The objective was a density of 4.877 g/cm³ (tolerance 0.030 g/cm³) for LiNbO3 (R3c), adjusted through the pressure. Runs were done in Quantum ESPRESSO 7.5 with PBEsol. The available runs covered 0, 4, 8 and 16 GPa, and nothing in between or beyond.

At 8 GPa, the initial run yielded 4.958 g/cm³.
The last result was too high. The next setting, 0 GPa, was chosen on the side indicated by the fact that pressure raises the density. It gave 4.667 g/cm³.
A straight line through the last two runs reached the target at about 5.8 GPa. The nearest available setting was 4 GPa, which gave 4.820 g/cm³.
Although 4.877 g/cm³ fell between the results for 4 GPa and 8 GPa, neither was within the tolerance, and these two settings were adjacent. The closest run was 4 GPa, which gave 4.820 g/cm³. By linear interpolation, the target corresponded to about 5.7 GPa.